### The maximum zone-centre phonon frequency without LO shift across crystals that contain lutetium and the search for a match

Among 11 crystals that contain lutetium, we look for one with a maximum zone-centre phonon frequency without LO shift of 709.10 cm⁻¹, within 20.00 cm⁻¹, calculating the maximum zone-centre phonon frequency without LO shift with PBE in Quantum ESPRESSO for one candidate at a time.

The following table collects the volume per atom for each candidate, as obtained in earlier calculations.

| candidate | structure | volume per atom (Å³) |
|---|---|---|
| LuAlO3 | R3c | 10.2 |
| LaLuAl2O6 | R32 | 10.6 |
| LuBiO3 | P3m1 | 14.2 |
| LuAl2BiO6 | Fm-3m | 10.4 |
| LuSi2 | P6/mmm | 18.2 |
| LuScO3 | P3m1 | 11.8 |
| LuSc3N | Pm-3m | 19.6 |
| Lu2O3 | P-3m1 | 12.5 |
| LuTaO4 | P-4m2 | 11.2 |
| LuTaO4 | I-4m2 | 14.2 |
| Cs2LiLuCl6 | Fm-3m | 29.1 |

For crystals that contain lutetium, earlier results indicate that the maximum zone-centre phonon frequency without LO shift is mostly lower where the volume per atom is larger. We rely on this when choosing candidates. We begin with LuTaO4 (P-4m2), whose maximum zone-centre phonon frequency without LO shift comes out at 646.78 cm⁻¹. The result falls short of the target, which points to a smaller volume per atom. We therefore take LuAlO3 (10.2 Å³) and obtain 715.53 cm⁻¹. This meets the target of 709.10 cm⁻¹ within the tolerance, so the search ends with this crystal.